### Which of the crystals of three elements has the wanted maximum zone-centre phonon frequency without LO shift

Which of 9 crystals of three elements has a maximum zone-centre phonon frequency without LO shift of 860.2 cm⁻¹, within 20.0 cm⁻¹? We calculate the maximum zone-centre phonon frequency without LO shift for one candidate at a time with CHGNet 0.3.0 in the chgnet package.

The mean atomic mass of every candidate is known in advance. It is listed below.

```
candidate          mean atomic mass (u)
Nb2MoO8 (Cmm2)                     37.3
ZnTeO4 (P2/c)                      42.8
MnAlRu2 (Heusler)                  71.0
Re2MoO9 (P4/mmm)                   51.0
Re2MoO9 (Cmmm)                     51.0
SnPb3S4 (Cmmm)                    108.6
HfV3O8 (Pmm2)                      38.3
PbTiO3 (Amm2)                      60.6
Ta2NbO6 (P-3m1)                    61.2
```

Earlier results on crystals of three elements show mean atomic mass and maximum zone-centre phonon frequency without LO shift moving in opposite directions in most cases. So a higher mean atomic mass points to a lower maximum zone-centre phonon frequency without LO shift. MnAlRu2 is tried first. Its maximum zone-centre phonon frequency without LO shift is 188.3 cm⁻¹. This lies below the target. We move to a lower mean atomic mass and pick Nb2MoO8 (37.3 u). It gives 846.4 cm⁻¹. That matches the target of 860.2 cm⁻¹. The search ends here.